We want to know the biaxial strain in the (0001) plane at which ZnBeS2 (R3m) has a band gap of 4.58 eV, to within 0.02 eV. The runs below were done with DD-RSH-CAM in VASP. The crystal structures were relaxed beforehand with a different method, r2SCAN. Results can be looked up for the settings -1.6, -0.8, 0, +0.8 and +1.6 %, but not for any intermediate setting.

The first run, at 0 %, gives 4.42 eV. Too low. Since one point says nothing about the direction, we make a second run at -1.6 %, which gives 4.21 eV.

The last step went the wrong way, so the next run is at +1.6 %, on the other side. It gives 4.57 eV. This is within the tolerance, so the search stops here.